Change in volume per atom across point defects in crystals that contain boron: searching for a target value

The question is which of 13 point defects in crystals that contain boron has a change in volume per atom of 1.3 %, within 0.1 %. The change in volume per atom is calculated with GFN1-xTB in tblite, one candidate at a time. Here are the distances to the site's neighbours of the candidates, taken from calculations done before:

<table>
<tr><th>candidate</th><th>crystal structure</th><th>defect</th><th>mean distance to neighbours (Å)</th></tr>
<tr><td>BAs</td><td>zinc blende</td><td>Cl-doped, cell of 54 atoms</td><td>2.39</td></tr>
<tr><td>B2AsN</td><td>C2/m</td><td>12.5% O, +3% biaxial strain in the (010) plane</td><td>1.58</td></tr>
<tr><td>Al3BAs4</td><td>Amm2</td><td>Si-doped, cell of 32 atoms</td><td>2.41</td></tr>
<tr><td>B6PN5</td><td>R3</td><td>C-doped, cell of 48 atoms</td><td>1.61</td></tr>
<tr><td>B3AsP2</td><td>Imm2</td><td>Sn-doped, cell of 30 atoms</td><td>2.18</td></tr>
<tr><td>GaB4P5</td><td>Cm</td><td>Te-doped, cell of 30 atoms</td><td>2.30</td></tr>
<tr><td>B6P5N</td><td>Cm</td><td>6.67% S</td><td>2.03</td></tr>
<tr><td>Al5B2P7</td><td>Imm2</td><td>In-doped, cell of 28 atoms</td><td>2.57</td></tr>
<tr><td>Al3BAs2P2</td><td>P3m1</td><td>Zn-doped, cell of 32 atoms</td><td>2.40</td></tr>
<tr><td>Ga5BAs6</td><td>Pmm2</td><td>Sb-doped, cell of 24 atoms</td><td>2.63</td></tr>
<tr><td>B7P3N4</td><td>R3m</td><td>25% C</td><td>1.67</td></tr>
<tr><td>B3P2N</td><td>Cmc2_1</td><td>O-doped, cell of 48 atoms</td><td>1.79</td></tr>
<tr><td>BN</td><td>Fmm2</td><td>O-doped, +0.75% biaxial strain in the (010) plane, cell of 24 atoms</td><td>1.49</td></tr>
</table>

A rule of thumb from earlier work on point defects in crystals that contain boron: where the distance to the site's neighbours is larger, the change in volume per atom is mostly larger. This guides the choice here. The first candidate is O-doped BN, and its change in volume per atom comes out at -5.1 %. Too low. A larger distance to the site's neighbours should help, so Sb-doped Ga5BAs6 is next, with a distance to the site's neighbours of 2.63 Å, and it gives 1.7 %. Drawing a straight line through the last two points, the target sits near a distance to the site's neighbours of 2.56 Å. The closest remaining crystal is In-doped Al5B2P7, at 2.57 Å, which gives 1.8 %. So In-doped Al5B2P7 didn't follow the trend. Its result is further off, and the distance to the site's neighbours is evidently not all that counts. To bring the value down, the next candidate needs a smaller distance to the site's neighbours. That is Si-doped Al3BAs4, with 2.41 Å, which gives 2.5 %. The result for Si-doped Al3BAs4 moved away from the target. The distance to the site's neighbours is a guide here, not the whole story. To bring the value down, the next candidate needs a smaller distance to the site's neighbours. That is Sn-doped B3AsP2, with 2.18 Å, which gives 1.3 %. So this crystal is the one, found after five runs.